# Finding the pressure that gives Ti (hcp) a chosen density

For Ti (hcp) we are looking for the pressure that gives a density of 5.313 g/cm³, with a tolerance of 0.030 g/cm³. The calculations use PBEsol in VASP. The list of possible settings is short: 0, 5, 10 and 15 GPa. Nothing outside that list can be run.

At 0 GPa, our first calculation comes out at 4.781 g/cm³. The value so far is too low. We know that pressure raises the density, so the next setting should be on the side this points to. That is 5 GPa, and it gives 4.972 g/cm³.

From the last two runs, a linear estimate says about 13.9 GPa. We go to 15 GPa, as close as we can get, and the result is 5.309 g/cm³. The answer is 15 GPa, with 5.309 g/cm³. That makes three runs altogether.